Among 13 crystals that contain tellurium, one is sought whose mean nearest-neighbour distance lies within 0.0300 Å of 2.3707 Å. Each candidate is calculated in turn with PET-OMat-S+D3(BJ) in UPET. The candidates with their known mean atomic mass are as follows.

\begin{tabular}{lr}
\hline
candidate & mean atomic mass (u) \\
\hline
Cs6ZnSnTe6 (Cm) & 124.8 \\
W3MoTe4Se4 (Pmm2) & 122.8 \\
MnBi2Te2Se2 (R3m) & 126.6 \\
Hg4Te2SeS (P-42m) & 146.1 \\
BiSbTe2Se (Pm) & 133.0 \\
Bi2Te3 (R3m) & 160.2 \\
Ga2TeSe2 (P1) & 85.0 \\
AlGaTeSe (Pm) & 75.8 \\
InBiTe3 (R3m) & 141.3 \\
Zn10Te3SeS6 (P1) & 65.4 \\
Bi2Te3 (R-3m) & 160.2 \\
InBi2SbTe6 (Pm) & 142.0 \\
Na2SnTeO6 (R-3) & 38.8 \\
\hline
\end{tabular}

Among crystals that contain tellurium, earlier calculations indicate that a higher mean atomic mass usually goes with a larger mean nearest-neighbour distance, and the search is guided accordingly.

1. Candidate 1: InBi2SbTe6. Result: 3.0306 Å.
2. Since the value lies above the target, Zn10Te3SeS6 is chosen for its lower mean atomic mass of 65.4 u. Its result is 2.3857 Å.

This is the crystal that was sought, and the search ends.